Which of 10 crystals that contain oxygen had an elastic constant C33 of 216.06 GPa, within 8.00 GPa? To find out, we calculated the elastic constant C33 of one candidate at a time, using MACE-MPA-0 in MACE 0.3.16.

The following table shows the volume per atom for each candidate, taken from earlier calculations.

```
candidate   structure  volume per atom (Å³)
TiCoNiSnO6         R3                  11.1
SnO2            I-42d                  22.9
LuScIn2O6       P-3m1                  13.7
MgSc2HfO6          R3                  11.9
B2AsPO8           I-4                  11.7
MgZn2HgO4        P3m1                  13.7
La4P2O3         P-6m2                  21.8
RbGaSiO4         P6_3                  16.2
Na2TeO           P31m                  23.4
VAl3O6             R3                   9.2
```

Among crystals that contain oxygen, a larger volume per atom had mostly gone together with a lower elastic constant C33 in earlier results. This pattern helped us decide which candidate to try. We began with TiCoNiSnO6 and obtained an elastic constant C33 of 273.29 GPa. Too high. We moved to a crystal with a larger volume per atom and chose LuScIn2O6, at 13.7 Å³. Its result was 215.28 GPa. Its result fell within the tolerance of the target, and we ended the search after two runs.